Goal: a maximum zone-centre vibration frequency of 270 cm⁻¹ for CdTe (zinc blende), within 3 cm⁻¹, by choice of share of Cd replaced by Zn. The runs are done with Stillinger-Weber in LAMMPS 22 Jul 2025. Only the settings 0, 25, 50, 75 and 100 % are available for runs.

We start at 25 % and obtain 249 cm⁻¹. This is too low, and one run does not show which way to go. A second run at 0 % gives 204 cm⁻¹. Since the last change led away from the target, we try 50 % instead and obtain 262 cm⁻¹. The direction was right, the step too short. Going further to 100 % gives 280 cm⁻¹. From the last two runs, a linear estimate gives roughly 72 %. The nearest setting is 75 %, with a result of 272 cm⁻¹. The result lies within the tolerance, and the target of 270 cm⁻¹ is met after five runs.

The table gives each of these runs in the order in which they were carried out.

| share replaced (%) | max. vibration at Γ (cm⁻¹) |
|---|---|
| 25 | 249 |
| 0 | 204 |
| 50 | 262 |
| 100 | 280 |
| 75 | 272 |